My question here is which of 11 crystals that contain nitrogen reaches a density of 6.2 g/cm³, with a tolerance of 0.3 g/cm³. I answered it by calculating candidates one after another with SCAN+rVV10 in VASP 6.6.1. To guide the search, I use the mean atomic mass, which is known for all candidates and given below.

| candidate | mean atomic mass (u) |
|---|---|
| TiTa2N (P4/nmm) | 105.94 |
| Al2InSi3C3N3 (P31m) | 27.59 |
| ZnCN2 (R-3m) | 26.35 |
| Zr2N2O (I4/mmm) | 45.29 |
| AlN (rock salt) | 20.49 |
| AlTlPN (Pmc2_1) | 69.09 |
| YHfN2 (R-3m) | 73.85 |
| ScN (zinc blende) | 29.48 |
| CdHg2C3N6 (C2/m) | 52.81 |
| Ca2MgPN (P4/mmm) | 29.89 |
| Al6C3N2 (R-3m) | 20.54 |

Among crystals that contain nitrogen, a higher mean atomic mass has mostly gone together with a higher density in earlier results, and I let this guide my choice.

The first candidate is ZnCN2, with a density of 4.2 g/cm³. This is too low, so I turned to a crystal with a higher mean atomic mass: Zr2N2O, whose mean atomic mass is 45.29 u. It gives 4.2 g/cm³. Too low. The next choice is therefore AlTlPN, with a higher mean atomic mass of 69.09 u. Its result is 6.4 g/cm³. The search is over: this is the crystal that meets the target of 6.2 g/cm³.